**Searching crystals of space group Pc for a target Young's modulus**

Which of 10 crystals of space group Pc has a Young's modulus of 241.9 GPa, within 6.0 GPa? The Young's modulus is calculated with PET-MAD-S 1.6 in UPET, one candidate at a time. For each candidate, the volume per atom is already known from previous calculations:

| candidate | volume per atom (Å³) |
|---|---|
| CdPdP4 | 18.3 |
| ZrWN2O2 | 11.1 |
| HfWS4 | 18.9 |
| HfWSe4 | 22.1 |
| TaNbP2 | 15.9 |
| Mg2SiSnN4 | 12.3 |
| AlGaAsN | 17.4 |
| HfTiSe4 | 21.7 |
| HfTiS4 | 18.6 |
| HfWO4 | 10.9 |

Earlier data on crystals of space group Pc show a tendency that helps here. Those with a larger volume per atom mostly have a lower Young's modulus, and the next candidate is chosen accordingly.

1. For CdPdP4, the first candidate, the calculated Young's modulus is 82.9 GPa.
2. Because this is too low, we try HfWO4, which has a smaller volume per atom (10.9 Å³), and obtain 240.2 GPa.

This crystal meets the target of 241.9 GPa, and the search stops after two runs.